We wanted to find the biaxial strain in the (11-20) plane at which the strain normal to the plane of PtSb (NiAs type) came to -1.2 %, within 0.2 %, and answered this with PET-OMAD-S calculations in UPET. The available settings were -2, -1, +1 and +2 %, and no calculations were made between or beyond them.

We began at +2 % and obtained -2.5 %. Given a value that was too low, and given that a crystal that is stretched in a plane usually gets thinner across it, the search moved to +1 %. The calculation returned -1.2 %. The value was within the tolerance of the target, which ended the search.